Finding the strain along [100] under uniaxial stress that gives SnSiO4 (P2) the wanted band gap

Goal: find the strain along [100] under uniaxial stress at which the band gap of SnSiO4 (P2) is 2.728 eV, give or take 0.008 eV. The calculations are done with r2SCAN in the unnamed plane-wave code. Before these calculations, all structures were relaxed with PBEsol. The available settings are -1.5, 0, +1.5 and +3 %, and no others can be run.

The first result, at +1.5 %, is 2.786 eV. That is too high, and from one run we cannot tell which way to go, so the second run is at +3 %. It gives 2.725 eV. This is close enough to 2.728 eV: +3 % gives 2.725 eV. That makes two runs altogether.